Picking one of the crystals of two elements by its maximum zone-centre phonon frequency without LO shift

The task was to find a crystal with a maximum zone-centre phonon frequency without LO shift of 586.7 cm⁻¹, within 20.0 cm⁻¹, among 14 crystals of two elements. Calculations used AM05 in Quantum ESPRESSO, one crystal after another.

The mean nearest-neighbour distance of every candidate was already known from earlier calculations. Here they are.

```
candidate    structure  mean nearest-neighbour distance (Å)
Ti2N         CdI2 type                                2.070
SiGe       zinc blende                                2.399
CsI          CsCl type                                3.997
PdO           P4_2/mmc                                2.031
PbTe         rock salt                                3.231
CdTe         rock salt                                3.011
ScN          rock salt                                2.235
CsBr         CsCl type                                3.754
LaSc2      cubic Laves                                3.326
HfN          rock salt                                2.250
LaTe         rock salt                                3.199
NbP             I4_1md                                2.514
LaH2          fluorite                                2.429
Ir3Si       Cu3Au type                                2.675
```

For crystals of two elements, earlier data linked mean nearest-neighbour distance and maximum zone-centre phonon frequency without LO shift. A larger mean nearest-neighbour distance mostly came with a lower maximum zone-centre phonon frequency without LO shift. That guided which candidate we tried.

We started with SiGe. It gave 406.6 cm⁻¹. That was too low. So a crystal with a smaller mean nearest-neighbour distance came next: PdO, with 2.031 Å. It gave 594.5 cm⁻¹. PdO met the target with 594.5 cm⁻¹. We stopped after two runs.